# Search for a target effective electron mass among crystals that contain iodine

To identify which of 10 crystals that contain iodine has an effective electron mass of 1.888 mₑ within 0.030 mₑ, we compute the effective electron mass of individual candidates sequentially with PBEsol in VASP.

Earlier calculations provide the band gap for every candidate, as summarised in the following table.

| candidate | band gap (eV) |
|---|---|
| Rb3Ge3I6Br2Cl (Cm) | 0.52 |
| K4SrSe2I2 (P4/mmm) | 1.75 |
| Mg2PI (R3m) | 0.99 |
| Ca2AsI (P3m1) | 1.83 |
| Cs4SnPb3I12 (Im-3m) | 0.88 |
| Cs2TeI3Cl3 (R3m) | 1.87 |
| NaBi4IO6 (P6/mmm) | 1.90 |
| Cs2AgBiI5Br (I4mm) | 0.68 |
| MgScS2I (I-4m2) | 2.04 |
| CrH12IN4Cl2 (C2/m) | 2.19 |

Within crystals that contain iodine, a larger band gap has mostly been found together with a larger effective electron mass in previous results, and this observation informs which candidate is examined next.

Calculation of the effective electron mass of Cs2AgBiI5Br, the first candidate, gives 0.211 mₑ.

This result is too low, so a crystal with a larger band gap is chosen next: MgScS2I, with a band gap of 2.04 eV. It gives 0.946 mₑ.

With the result too low, CrH12IN4Cl2 is selected for its larger band gap (2.19 eV). Its calculated value is 1.872 mₑ.

This crystal is therefore the one sought, and the search ends after three runs.